# Finding the strain along [001] under uniaxial stress that gives W3Si5Ge (Fmm2) the wanted volume per atom

The goal is a volume per atom of 13.70 Å³ for W3Si5Ge (Fmm2), with a tolerance of 0.01 Å³, and the setting we vary is the strain along [001] under uniaxial stress. Each run is a MACE-MPA-0 calculation in MACE. We can only run the calculation at a fixed set of settings, namely -3, -2, -1 and 0 %.

The first run, at 0 %, gives 13.77 Å³.

The value so far is too high. We know that stretching a crystal usually gives it more volume, so the next setting should lie on the side that corrects this. That points to -1 %, which gives 13.70 Å³. So the result falls within the tolerance, and the search is finished after two runs.